The aim is to find, among 9 crystals that contain lead, one with an effective electron mass of 0.714 mₑ, within 0.020 mₑ. Candidates are calculated one at a time with revTPSS in VASP 6.6.1. Relaxation of the structures had been done with PBE in advance. For the candidates, earlier calculations provide the band gap listed here.

| candidate | structure | band gap (eV) |
|---|---|---|
| Ti2SnPb3O9 | Pmm2 | 1.93 |
| SnPbCl4 | Pmn2_1 | 3.30 |
| WPb2O5 | Pnma | 1.63 |
| BaZn4Pb7S12 | Pm | 1.41 |
| Ba2TiPbO6 | Fm-3m | 1.34 |
| MgGe2PbN4 | Cm | 1.24 |
| Pb6Se5S | Cm | 1.32 |
| GePbCl4 | Pmn2_1 | 2.98 |
| Li2PbTeO6 | R3 | 1.11 |

Among crystals that contain lead, a larger band gap has mostly gone with a larger effective electron mass in earlier results. The search uses this as a guide.

Li2PbTeO6 is the first candidate. Its effective electron mass is 0.441 mₑ. Too low. Next comes Ti2SnPb3O9, whose band gap is larger at 1.93 eV, and it gives 0.724 mₑ. This is within the tolerance of the target, so this crystal is the one sought.